### A crystal with a chosen density of states near the Fermi level among crystals that contain cobalt

One candidate at a time, PBE calculations in CP2K give the density of states near the Fermi level of 13 crystals that contain cobalt, until one reaches 0.872 states/eV per atom within 0.020 states/eV per atom.

Previous calculations supply the following values of mean nearest-neighbour distance:

```
candidate    structure  mean nearest-neighbour distance (Å)
TaCoNiSi2        I-4m2                               2.3490
CoRuWMo           Pmmm                               2.6929
CoPtGe2         Pmc2_1                               2.4104
CrCo            P4/mmm                               2.4745
TaCo2Ir         P4/mmm                               2.6379
CoNi2PtSi4          Pm                               2.3064
CoPt3Si2Ge2         Pm                               2.4232
CoNiSi2         Pmc2_1                               2.2780
Nb3CoPd2Ge3       Amm2                               2.5166
Co2NiSi6         P-3m1                               2.3048
Co2Ni2Si3Ge         Pm                               2.2938
TiAlCoAg          P4mm                               2.5794
TiCoNiSi6         P3m1                               2.3386
```

Within crystals that contain cobalt, earlier results link a larger mean nearest-neighbour distance to a higher density of states near the Fermi level in most cases. This points the search to the next candidate. First comes Nb3CoPd2Ge3, whose density of states near the Fermi level is 0.818 states/eV per atom. The last value is too low. A larger mean nearest-neighbour distance points to TaCo2Ir, at 2.6379 Å, which gives 0.808 states/eV per atom. Against the rule of thumb, TaCo2Ir lies further from the target. Other factors than the mean nearest-neighbour distance play a part, and we go on. To raise the result, we choose CoRuWMo, whose mean nearest-neighbour distance of 2.6929 Å is larger. The calculation gives 0.862 states/eV per atom. The search stops here, since this crystal meets the requirement. It took three runs.